Screening crystals of space group Cm that contain arsenic for a target density

The density is to be calculated, candidate by candidate, for 11 crystals of space group Cm that contain arsenic until one matches 5.4 g/cm³ within 0.1 g/cm³. All runs use r2SCAN in VASP. The mean atomic mass of each candidate is already known and listed below.

```json
[
  {"candidate": "Al6GaAs6P", "mean atomic mass (u)": 51},
  {"candidate": "Al6GaSbAs6", "mean atomic mass (u)": 57},
  {"candidate": "Ga3SbAsP", "mean atomic mass (u)": 73},
  {"candidate": "Al3Ga2Sb4As", "mean atomic mass (u)": 78},
  {"candidate": "AlGa2As2N", "mean atomic mass (u)": 55},
  {"candidate": "AlGa2In3As2P4", "mean atomic mass (u)": 65},
  {"candidate": "AlGa3SbAs3", "mean atomic mass (u)": 73},
  {"candidate": "Ga5InSb4As2", "mean atomic mass (u)": 92},
  {"candidate": "Al3SbAs2", "mean atomic mass (u)": 59},
  {"candidate": "Al8In2Sb4AsP5", "mean atomic mass (u)": 58},
  {"candidate": "GaIn4As5", "mean atomic mass (u)": 90}
]
```

Earlier results for crystals of space group Cm that contain arsenic show that a higher mean atomic mass mostly goes with a higher density, which guides the choice of candidates.

1. Starting with Al3Ga2Sb4As, we obtain a density of 4.7 g/cm³.
2. Too low: the next candidate needs a higher mean atomic mass. Ga5InSb4As2, at 92 u, yields 5.5 g/cm³.

After two runs, this crystal is identified as the one sought.